The task is to pick from 11 crystals that contain indium the one whose transverse speed of sound comes within 0.10 km/s of 2.68 km/s. Calculations with PET-OMAD-S+D3(BJ) in UPET 0.3.1 are run for one candidate at a time.

Earlier calculations give the volume per atom of each candidate, as listed in the table below.

```
candidate            volume per atom (Å³)
YAl2InN4 (R3m)                      10.59
YSc2InN4 (Cmmm)                     12.03
AlIn3Sb4 (Pmm2)                     31.94
Al2InSbAs2 (I-4m2)                  25.82
Al5Ga2In3As10 (Pm)                  23.64
Al3In2As5 (Imm2)                    24.11
Al5Ga3In4As6P6 (P1)                 22.50
In4GeSb2Te (I-42m)                  32.18
In5BiSb4 (R3m)                      33.98
In4As3P (Amm2)                      26.67
YGaIn4N6 (P-3m1)                    12.07
```

For crystals that contain indium, earlier results indicate that volume per atom and transverse speed of sound mostly run against each other. A larger volume per atom tends to mean a smaller value of transverse speed of sound, and we let this steer the search.

The first candidate is Al5Ga2In3As10, and its transverse speed of sound comes out as 2.55 km/s.

That falls short, so we pick a candidate with a smaller volume per atom, namely YGaIn4N6 (12.07 Å³), which yields 3.29 km/s.

A linear estimate from the last two points places the target at a volume per atom of roughly 21.61 Å³. We therefore take Al5Ga3In4As6P6 (22.50 Å³), the nearest of those left, and obtain 2.75 km/s.

We have therefore found the crystal we were looking for, after three runs in total.